## Which pressure gives RuWCN (P-6m2) the wanted volume per atom

At which pressure does the volume per atom of RuWCN (P-6m2) reach 9.996 Å³, within 0.020 Å³? We answer this with PET-OMat-S calculations in UPET. Runs are possible only at 0, 3, 6, 9 and 12 GPa, so the answer is limited to these settings.

We start at 0 GPa and obtain 10.290 Å³.
So far the result is too high. It is known that pressure lowers the volume per atom. This points to 3 GPa as the next setting, which yields 10.184 Å³.
A straight line through the last two runs reaches the target at about 8.3 GPa. The nearest available setting is 9 GPa, which gives 9.985 Å³.
That meets the target of 9.996 Å³ within the tolerance. The search ends after three runs.

Table of runs to date, in the order performed:

| pressure (GPa) | volume per atom (Å³) |
|---|---|
| 0 | 10.290 |
| 3 | 10.184 |
| 9 | 9.985 |